I looked for the biaxial strain in the (10-10) plane at which CdHgTeS (R3m) has a volume per atom of 28.92 Å³, allowing 0.03 Å³ either way, using LDA in SIESTA. The calculations can only be carried out at -1.5, -0.75, 0, +0.75 and +1.5 %, so the answer is limited to these settings.

A first run at 0 % gave a value of 28.75 Å³. It is known that stretching a crystal usually gives it more volume. As the value was too low, the next run used +0.75 %, and the result was 28.92 Å³. As this is within the tolerance, no further runs were needed. The search took two runs in total.